Target: mean nearest-neighbour distance of 1.991 Å for MnF2 (rutile), within 0.003 Å. Setting to vary: thickness of a film with (001) faces. Calculations with PBEsol in Quantum ESPRESSO 7.5. Settings are limited to 5, 6.6, 8.3 and 9.9 Å. Other values cannot be run.

Started at 8.3 Å. Result: 2.011 Å.
Value too high so far. Direction unknown, so tried 9.9 Å. Got 2.022 Å.
Wrong direction. Next: 6.6 Å, on the other side. It gives 1.989 Å.
This is within the tolerance of the target. The search ends.